Which of 12 sheets that contain sulfur has an electron affinity of 4.21 eV, within 0.09 eV? We calculate the electron affinity for one candidate at a time with r2SCAN+D3(BJ) in the unnamed code. The following table summarises what earlier calculations tell us about the band gap of each candidate.

```
candidate	form	band gap (eV)
Bi2S2O	2 layers	0.90
ZrHf2Te2S4	2 layers	0.72
GaS	2 layers	2.38
TiS3	3 layers	0.50
Nb2SeS3Br4	3 layers	1.50
Au2SO4	single layer	2.11
BiSbS2I2	2 layers	1.96
HfSn3S8	single layer	1.33
Hf3SnSe2S6	2 layers	0.26
Ga4SeS5	single layer	2.47
ZrHf2TiS8	3 layers	0.91
Ga2SeS	single layer	2.61
```

Among sheets that contain sulfur, a larger band gap has mostly gone together with a smaller electron affinity in earlier results. This helps us decide which candidate to try.

Starting with Au2SO4, we get 3.87 eV. Too low, so we move to a smaller band gap and try BiSbS2I2 (1.96 eV). Its result is 3.94 eV. A linear estimate from the last two results places the target near a band gap of 1.38 eV. The closest remaining candidate is HfSn3S8, at 1.33 eV, which gives 5.80 eV. That is too high, so next comes a crystal with a larger band gap: Nb2SeS3Br4, whose band gap is 1.50 eV. It gives 4.24 eV. The value agrees with the target within the tolerance, and the search is complete after four runs.